At which pressure does the volume per atom of Ba3WS6 (Fm-3m) reach 28.62 Å³, to within 0.10 Å³? Calculations with PET-MAD-S 1.6 in UPET can answer that. The calculations can only be run at a fixed set of settings: 0, 1.5, 3, 4.5 and 6 GPa.

A first calculation is made at 4.5 GPa. It returns 27.00 Å³. It is well established that pressure lowers the volume per atom. Given that the current value is too low, 1.5 GPa is the natural next choice, and it yields 28.21 Å³. Going by a straight line through the last two runs, the target should be near 0.5 GPa. The nearest setting, 0 GPa, produces 28.94 Å³. The search ends without a match. The settings 0 GPa and 1.5 GPa are neighbours, and the target of 28.62 Å³ lies between their results, yet neither comes within the tolerance. The closer of the two is 0 GPa, with 28.94 Å³, and a straight line between the two results reaches the target at about 0.7 GPa.